Fermi velocity of ZnNi2Ge (Heusler) as a function of pressure

For ZnNi2Ge (Heusler), the Fermi velocity depends on the pressure. This search finds the pressure that gives a Fermi velocity of 6.492 ×10⁵ m/s, within 0.020 ×10⁵ m/s. The calculations are done with PBE+SOC in FLEUR. The crystal structures were relaxed beforehand with PBEsol. Only the settings 0, 1.5, 3 and 6 GPa are available for runs.

Run one uses 0 GPa. It yields 6.402 ×10⁵ m/s. With 1.5 GPa, the second run gives 6.490 ×10⁵ m/s. It is chosen because the first run, made at the end of the range, gave a value that is too low. Only one side of the range was left to search. This value lies within the tolerance. The search is complete after two runs.